## Screening crystals that contain molybdenum by density of states near the Fermi level

The search covers 13 crystals that contain molybdenum and looks for a density of states near the Fermi level of 0.31 states/eV per atom ± 0.01 states/eV per atom. Each candidate gets its own LDA calculation in the unnamed code.

The table lists the mean nearest-neighbour distance of every candidate, taken from earlier calculations.

| candidate | structure | mean nearest-neighbour distance (Å) |
|---|---|---|
| MoO2 | rutile | 1.94 |
| Al6CoCuMo | I4mm | 2.44 |
| PtMoSe4 | P-6m2 | 2.52 |
| WMo | CsCl type | 2.71 |
| TiAl4Mo | Amm2 | 2.64 |
| TaMoSe4 | P-6m2 | 2.53 |
| TaMoSe2S2 | P3m1 | 2.45 |
| ReMoS4 | P-6m2 | 2.38 |
| AlRu2Mo | Heusler | 2.60 |
| MoC | P6_3/mmc | 2.04 |
| WMo2 | P-3m1 | 2.70 |
| WMoO6 | P4/mmm | 1.88 |
| Mo3Ge | P6_3/mmc | 2.68 |

Earlier results for crystals that contain molybdenum show a trend: the mean nearest-neighbour distances and densities of states near the Fermi level mostly rise together. This trend steers the choice of the next candidate.

The first candidate is Mo3Ge, with a density of states near the Fermi level of 0.66 states/eV per atom. The value is too high. Next comes MoC, with a smaller mean nearest-neighbour distance of 2.04 Å, and it gives 0.33 states/eV per atom. From a straight line through the last two points, the target falls at a mean nearest-neighbour distance of about 2.00 Å. We take MoO2 (1.94 Å), the nearest one left, and get 0.31 states/eV per atom. The result matches the target of 0.31 states/eV per atom within the tolerance. This is the crystal the search looks for.